### Search over biaxial strain in the (001) plane for a target in-plane stress of Pb2SeS (P4/mmm)

The question here is at which biaxial strain in the (001) plane the in-plane stress of Pb2SeS (P4/mmm) comes within 0.20 GPa of 1.58 GPa. I answered it with PBEsol calculations in VASP. I can only run the calculation at the following settings: -1.5, -0.75, +0.75 and +1.5 %.

At +0.75 %, the first run gives 1.09 GPa.

So far the value is too low. Since more stretching needs more tensile stress, I moved to +1.5 %, which gives 2.06 GPa. Neither +0.75 % nor +1.5 % gives a result within the tolerance, although 1.58 GPa lies between the two, and no setting lies between them. I report +1.5 % as the closest, at 2.06 GPa. A straight line through both results meets 1.58 GPa at about +1.13 %.